Search over strain along [11-20] under uniaxial stress for BiSbTe3 (R3m). Goal: mean nearest-neighbour distance 3.0500 Å ± 0.0010 Å. Each run uses SevenNet-0+D3(BJ) in SevenNet. Runs are available only at -4.5, -3, -1.5 and 0 %.

The first run, at -3 %, gives 3.0461 Å. The value is too low. Since stretching a crystal usually moves its atoms apart, the next setting is 0 %, which gives 3.0602 Å. By a linear estimate the target lies at about -2.2 %. The next run is at the nearest available setting, -1.5 %: 3.0530 Å. The search ends without a match. Settings -3 % and -1.5 % are adjacent and bracket the target of 3.0500 Å. Neither result is within tolerance. Closest: -1.5 %, with 3.0530 Å. A straight line between them gives about -2.2 %.